### Strain along [010] under uniaxial stress needed to reach a target density in AlGa2InSb4 (Pmm2)

At which strain along [010] under uniaxial stress does the density of AlGa2InSb4 (Pmm2) reach 4.941 g/cm³, within 0.005 g/cm³? This is answered here by calculations with PET-OMat-S in UPET. The runs were limited to 0, +1.5, +3 and +4.5 %, and any answer has to be chosen from among these settings.

The search starts at +1.5 %, and the value there is 5.005 g/cm³. Because stretching a crystal usually lowers its density, a result that is too high tells us which side to search on. The next run uses +3 % and gives 4.970 g/cm³. A straight line through the last two runs reaches the target at about +4.2 %. The nearest available setting is +4.5 %, which gives 4.938 g/cm³. The run at +4.5 % gives 4.938 g/cm³, which meets the target. In total the search needed three runs.

The table below lists every run described above, in the order in which it was carried out.

```json
[
  {"strain (%)": 1.5, "density (g/cm³)": 5.005},
  {"strain (%)": 3, "density (g/cm³)": 4.970},
  {"strain (%)": 4.5, "density (g/cm³)": 4.938}
]
```